Calculations with PBE in VASP show at which biaxial strain in the (001) plane the volume per atom of FeCo2Ni (Cmmm) comes to 11.03 Å³, within 0.01 Å³. We can compute results at -1.5, -1, -0.5 and 0 %, and at no other setting.

The search begins at 0 %, with a result of 11.09 Å³. The current result is too high. Because stretching a crystal usually gives it more volume, the search turned to -0.5 %, which gave 11.02 Å³. This is close enough to the target of 11.03 Å³. The search stops here.